Tuning the mean nearest-neighbour distance of ZrTi3O8 (Pm) through the biaxial strain in the (001) plane

Aim: find the biaxial strain in the (001) plane at which ZrTi3O8 (Pm) has a mean nearest-neighbour distance of 1.8481 Å, within 0.0005 Å, using PBEsol in the unnamed code. Runs are possible only at -2.4, -1.6, -0.8 and 0 %.

The first run, at 0 %, gives 1.8539 Å. The value so far is too high. Since stretching a crystal usually moves its atoms apart, the next run uses −1.6 %, which gives 1.8480 Å. The target, 1.8481 Å, is reached within tolerance, so the search ends here after two runs. Interpolation between the runs puts exactly 1.8481 Å at about −1.573 %.